## Looking through crystals that contain lutetium for a crystal of the right band gap

We want to find, among 11 crystals that contain lutetium, one with a band gap of 3.2 eV (within 0.2 eV). Each candidate is calculated in turn using WC in GPAW 26.7.0. Before these calculations, the structures had been relaxed with a different method, r2SCAN. Each candidate's mean atomic mass is known beforehand and shown below.

| candidate | mean atomic mass (u) |
|---|---|
| LaLuAl2O6 (P-3m1) | 46.38 |
| LuScSi2O7 (C2) | 35.28 |
| LuCo5 (P6/mmm) | 78.27 |
| LuYTa2O8 (P2) | 62.81 |
| LuNi5 (P6/mmm) | 78.07 |
| LuY (P-6m2) | 131.94 |
| LuZnCuAs2 (P3m1) | 90.75 |
| Lu4Ti3O12 (R-3) | 54.50 |
| LuScB2S6 (R-3) | 43.39 |
| LaLuTa2O8 (P2) | 66.98 |
| LuY2Cd3 (P-3m1) | 115.00 |

Earlier results for crystals that contain lutetium suggest that a higher mean atomic mass usually goes with a smaller band gap, and we use that to guide the choice.

Starting with LuY, the calculated band gap is 0.0 eV. The value is below the target. A crystal with a lower mean atomic mass is needed, so I took LuCo5 (mean atomic mass of 78.27 u), and it gives 0.0 eV. This is too low. Going to a lower mean atomic mass leads to LuScSi2O7, at 35.28 u, which gives 4.6 eV. Fitting a straight line to the last two results suggests a mean atomic mass of about 48.36 u. Among the remaining candidates, LaLuAl2O6 (46.38 u) is nearest, and it gives 3.2 eV. With this result the crystal counts as a match for 3.2 eV, and no further candidates need to be checked.